Which of 10 crystals of space group P3m1 that contain silicon has a density of 6.2 g/cm³, within 0.2 g/cm³? The density is calculated for one candidate at a time with r2SCAN+rVV10 in VASP.

The mean atomic mass of each candidate is already known and is listed below:

\begin{tabular}{lr}
\hline
candidate & mean atomic mass (u) \\
\hline
SiPb3C2 & 112.28 \\
SiGe3 & 61.49 \\
HgSiPN & 68.41 \\
SiGe2 & 57.78 \\
SiGe3Sn2 & 80.57 \\
SiSnC & 52.94 \\
HgSiAsN & 79.40 \\
HgSiBiN & 112.92 \\
HgSiSbN & 91.11 \\
Si3C & 24.07 \\
\hline
\end{tabular}

The choice is guided by a trend seen in earlier results for crystals of space group P3m1 that contain silicon: those with a higher mean atomic mass mostly show a higher density.

1. For the first candidate, SiGe2, the result is 4.4 g/cm³.
2. The result is below the target. The next candidate, SiGe3Sn2, has a higher mean atomic mass of 80.57 u and gives 5.1 g/cm³.
3. Too low, so SiPb3C2 is tried next, with a higher mean atomic mass of 112.28 u. Its result is 9.2 g/cm³.
4. A linear estimate places the target at a mean atomic mass of about 89.08 u. The nearest candidate still available is HgSiSbN, with 91.11 u, and its result is 7.1 g/cm³.

The search ended without a match. Judging by the results so far and the rule that guided the search, the wanted crystal should have a mean atomic mass between 80.57 u and 91.11 u, but none of the untried candidates falls in that range. The closest result was that of HgSiSbN, at 7.1 g/cm³.